Search among crystals that contain cadmium for a given band gap

To find which of 8 crystals that contain cadmium has a band gap of 0.34 eV within 0.03 eV, I calculated the candidates one by one using CP2K 2026.2 at the PBE level.

The table below lists the formation energy of each candidate, taken from earlier calculations.

| candidate | formation energy (eV/atom) |
|---|---|
| CdPbSe2 (P-4m2) | −0.47 |
| Cd4Hg3Te6Se (R3m) | −0.45 |
| ZnCdSi2O6 (R3) | −1.98 |
| ZnCd3Se2S2 (Pm) | −0.66 |
| CdSn4Te2S3 (R3m) | −0.36 |
| CdSnP2 (R3m) | −0.02 |
| YCd4SbO4 (P4/mmm) | −1.16 |
| Cd3Ni2AgPtSn3 (Pm) | −0.07 |

Earlier results for crystals that contain cadmium show that those with a higher formation energy mostly have a smaller band gap, and I used this to guide the choice.

I began with ZnCd3Se2S2, which gave 0.58 eV. With the result too high, a higher formation energy was called for, and CdPbSe2 (−0.47 eV/atom) came next, giving 0.71 eV. CdPbSe2 did not follow the expected trend, and its result lies further from the target. Factors other than the formation energy evidently play a part. To bring the value down, I chose CdSn4Te2S3, whose formation energy is higher at −0.36 eV/atom. Its result was 0.34 eV. This crystal is the one that was sought, and the search ended after three runs.